# The share of Cd replaced by Hg at which CdCN2 (R-3m) reaches a target lattice parameter c

Target: a lattice parameter c of 5.2679 Å for CdCN2 (R-3m), within 0.0010 Å, reached by adjusting the share of Cd replaced by Hg. Method: PBEsol, in VASP. Calculations are available only at the following settings: 0, 33.3, 66.7 and 100 %.

A first calculation at 66.7 % returns 5.2759 Å. A second run at 33.3 % is needed, as the value is too high and one point alone cannot show which way to go. It yields 5.2679 Å. The deviation from the target is now within the tolerance. The search therefore ends after two runs.